A target minimum direct gap among crystals of two elements

Which of 16 crystals of two elements has a minimum direct gap of 1.87 eV, within 0.20 eV? To find out, I calculated the minimum direct gap with AM05 in SIESTA 5.4.2 for one candidate after another. Before these calculations, the crystal structures were relaxed with r2SCAN.

Each candidate is listed below with its mean atomic mass, known in advance.

```
candidate    structure  mean atomic mass (u)
WO3             P6/mmm                  58.0
SrS          rock salt                  59.8
SiO2              C2/c                  20.0
Si3Ge11            R3m                  63.1
Ta2O5             Pmmn                  63.1
Bi2O3           P2_1/c                  93.2
GaN           wurtzite                  41.9
Al2O3             R-3c                  20.4
Na3Sb            Fm-3m                  47.7
SiO2            P6_422                  20.0
ZrO2          fluorite                  41.1
Cs2Te3          Cmc2_1                 129.7
Ta2S5             C2/c                  74.6
BP         zinc blende                  20.9
LaBr3           P6_3/m                  94.7
HfO2          fluorite                  70.2
```

Earlier results show that, among crystals of two elements, a higher mean atomic mass mostly goes with a smaller minimum direct gap. This guided which candidate I tried next. I calculated BP first. The result was 3.37 eV. The result was above the target, so the next run was GaN, with its higher mean atomic mass of 41.9 u. It gave 1.97 eV. That matches the target of 1.87 eV within the tolerance, which makes this crystal the one sought. The search took two runs.